Among 9 films that contain indium, which one reaches a surface energy of 0.40 J/m², within 0.04 J/m²? Candidates are calculated one by one with PBEsol in the unnamed code. Earlier calculations give the mean nearest-neighbour distance of every candidate, listed below.

| candidate | crystal structure | film | mean nearest-neighbour distance (Å) |
|---|---|---|---|
| VInO3(001) | Pnma | 7.8 Å | 1.95 |
| Al2GaInN4(100) | I-4 | 9.1 Å | 1.87 |
| AlInO3(10-10) | P6_3/mmc | 8.5 Å | 1.91 |
| La2GaIn(110) | P4/mmm | 8.0 Å | 3.19 |
| Al2InAs2P(100) | I-4m2 | 10.1 Å | 2.44 |
| Ga2InSb2As(11-20) | P3m1 | 4.3 Å | 2.55 |
| In2CuAgS4(100) | I-4 | 11.2 Å | 2.32 |
| Al2GaIn3N6(010) | Cm | 14.9 Å | 1.94 |
| GaIn2As3(11-20) | P3m1 | 4.2 Å | 2.50 |

The choice is guided by a trend seen in earlier results for films that contain indium: a larger mean nearest-neighbour distance mostly goes with a lower surface energy. Starting with In2CuAgS4(100), the result is 0.81 J/m². With the last result too high, Ga2InSb2As(11-20) follows (mean nearest-neighbour distance 2.55 Å, which is larger), and it gives 0.39 J/m². This crystal matches 0.40 J/m² within tolerance, which ends the search.